The aim here is to find the biaxial strain in the (0001) plane for which ZnCdTe2 (P3m1) has a volume per atom of 33.3 Å³, to within 0.1 Å³. Calculations were carried out with SIESTA at the PBE level. Runs are available at -2.4, -1.6, -0.8 and 0 % and at no other settings.

The first run, at −2.4 %, gives 32.6 Å³. Because stretching a crystal usually gives it more volume, a result that is too low points towards −1.6 %. The calculation at that setting gives 33.0 Å³. From the last two runs, a linear estimate puts the target at approximately −1.00 %. At −0.8 %, the closest available setting, the value is 33.3 Å³. With the target of 33.3 Å³ now matched within the tolerance, the search ends after three runs.